Selection of a crystal with a prescribed longitudinal speed of sound from crystals of space group P4/mbm

This entry documents a search among 10 crystals of space group P4/mbm for a longitudinal speed of sound of 7.39 km/s (tolerance 0.10 km/s), evaluating candidates individually with PET-OMat-S in UPET 0.3.1.

Values of mean nearest-neighbour distance from earlier calculations are available for all candidates and are shown here.

```
candidate  mean nearest-neighbour distance (Å)
Zr2CrB2                                  2.242
MnFeB                                    2.127
ReMoO6                                   1.894
Lu2Pd2Si                                 2.737
Ta2NbB2                                  2.239
TaNb2B2                                  2.242
TiTa2Si2                                 2.525
Li2Sc2Sn                                 2.643
Ga3Ge2                                   2.723
Ti2IrSi2                                 2.473
```

Earlier results for crystals of space group P4/mbm show that those with a larger mean nearest-neighbour distance mostly have a lower longitudinal speed of sound. This guides the choice of the next candidate.

1. For Li2Sc2Sn, the first crystal calculated, the longitudinal speed of sound is 4.33 km/s.
2. Since the result is below target, MnFeB is chosen for its smaller mean nearest-neighbour distance of 2.127 Å. It gives 6.75 km/s.
3. The straight line through the two most recent results reaches the target at a mean nearest-neighbour distance of about 1.991 Å. ReMoO6, whose mean nearest-neighbour distance of 1.894 Å is nearest, yields 7.42 km/s.

With this result the target of 7.39 km/s is met within the tolerance, and this crystal is therefore the answer.